Which of 12 crystals that contain sulfur has a mean nearest-neighbour distance of 2.48 Å, within 0.02 Å? To answer this, we calculated the mean nearest-neighbour distance of the candidates one at a time, with HSE06 in VASP. We started from the known mean atomic mass of all candidates, given in the table below.

| candidate | mean atomic mass (u) |
|---|---|
| Cu2HgSnSe3S (Cm) | 89.42 |
| BaS (NiAs type) | 84.70 |
| CdAg2SnTe3S (Cc) | 107.71 |
| CaAg2S2 (P-3m1) | 63.99 |
| AlGaTeS2 (P4_3) | 57.69 |
| Zn6TeS5 (P31m) | 56.68 |
| CuSiSbS (R3m) | 61.36 |
| Ba2HfSe2S2 (I4/mmm) | 96.46 |
| Mg2InAgS4 (I-42m) | 49.94 |
| Cu2SiS3 (Cc) | 41.89 |
| Be4SO3 (P-43m) | 14.51 |
| In2TeS4 (I4/m) | 69.35 |

Among crystals that contain sulfur, a higher mean atomic mass has generally gone together with a larger mean nearest-neighbour distance in earlier results, so the search was steered accordingly.

For Be4SO3, the first candidate, the mean nearest-neighbour distance turned out to be 1.75 Å. Since the value lay below the target, the next candidate was In2TeS4, which has a higher mean atomic mass of 69.35 u, and its calculation returned 2.52 Å. Following a straight line through the previous two results, we looked for a mean atomic mass near 66.50 u. The best match left was CaAg2S2, with 63.99 u, and it gave 2.68 Å. Against our expectation, CaAg2S2 took us further from the target, which shows that the mean atomic mass is not the only factor involved. The search went on nonetheless. Since the value lay above the target, the next candidate was Mg2InAgS4, which has a lower mean atomic mass of 49.94 u, and its calculation returned 2.47 Å. With this result the sought crystal had been found, and no further candidates were examined.